# Setting the density of states near the Fermi level of RuMo (WC type) by variation of thickness of a film with (11-20) faces

For RuMo (WC type), the thickness of a film with (11-20) faces is sought at which the density of states near the Fermi level equals 0.979 states/eV per atom to within 0.020 states/eV per atom. The density of states near the Fermi level is calculated with PBEsol using GPAW 26.7.0. No settings other than 4.1, 5.5, 6.8 and 8.2 Å could be computed in this series.

At 5.5 Å, the result was 1.170 states/eV per atom. As the value is too high and the direction is not yet known, a second point was calculated at 4.1 Å. The result was 1.334 states/eV per atom. The last step went in the wrong direction. The next run was made on the other side, at 8.2 Å, and gave 0.967 states/eV per atom. The result agrees with the target of 0.979 states/eV per atom within the tolerance, so no further runs are needed. The search took three runs.